At which biaxial strain in its plane does the band gap of MnH2O2 (single layer) come to 1.97 eV, to within 0.01 eV? Calculations with HSE06 in VASP are used to answer this. The crystal structures had been relaxed with PBEsol before these calculations were performed. Calculations are available only at the following settings: -1, 0, +1 and +2 %.

At +1 %, the initial calculation yields 1.90 eV. As the result falls short of the target and the direction of change is not yet known, a further run follows at +2 %, giving 1.97 eV. This is close enough to the target of 1.97 eV to satisfy the tolerance. The search therefore ends, having required two runs.